Targeting a given net spin moment per atom within crystals that contain aluminium

The question is which of 11 crystals that contain aluminium has a net spin moment per atom of 2.4 μB, within 0.1 μB. The net spin moment per atom is calculated with PBE+U in VASP, one candidate at a time. Values of the volume per atom, known from earlier calculations, are given for each candidate in the table below.

```json
[
  {"candidate": "EuAlCo", "structure": "Pnma", "volume per atom (Å³)": 19.7},
  {"candidate": "LiAl10FeO17", "structure": "R3m", "volume per atom (Å³)": 11.3},
  {"candidate": "GdLu2Al9Ni6", "structure": "P6/mmm", "volume per atom (Å³)": 15.7},
  {"candidate": "EuAl4Ni", "structure": "P2_1/m", "volume per atom (Å³)": 18.2},
  {"candidate": "EuAlAu", "structure": "Pnma", "volume per atom (Å³)": 23.4},
  {"candidate": "MnAlTl2O4", "structure": "Imma", "volume per atom (Å³)": 13.4},
  {"candidate": "VAlO3", "structure": "R-3", "volume per atom (Å³)": 9.7},
  {"candidate": "EuAl2GeSn", "structure": "Pnma", "volume per atom (Å³)": 25.4},
  {"candidate": "EuAl2B2O7", "structure": "R-3c", "volume per atom (Å³)": 14.4},
  {"candidate": "LaGd2Al4Au4", "structure": "Immm", "volume per atom (Å³)": 22.1},
  {"candidate": "V3AlCu3O8", "structure": "C2/m", "volume per atom (Å³)": 13.8}
]
```

For crystals that contain aluminium, earlier results link a larger volume per atom with a larger net spin moment per atom in most cases, which indicates where to look next. For VAlO3, the first candidate, the result is 0.0 μB. A value that is too low calls for a larger volume per atom, so EuAlAu, whose volume per atom is 23.4 Å³, is calculated next, giving 2.4 μB. With this result the crystal sought is found, and no further candidates are examined.